The aim is to find the strain along [110] under uniaxial stress that brings the mean nearest-neighbour distance of TeSe (P4/mmm) to 2.899 Å with a tolerance of 0.003 Å. Calculations are carried out at the PBEsol+SOC level in VASP. No settings other than -2.25, -1.5, -0.75 and 0 % were included in the calculations.

An initial run at -1.5 % yields 2.921 Å. The present value is too high. Because stretching a crystal usually moves its atoms apart, the appropriate next setting is -2.25 %, and this yields 2.898 Å. As this matches 2.899 Å within the tolerance, the procedure is complete after two runs.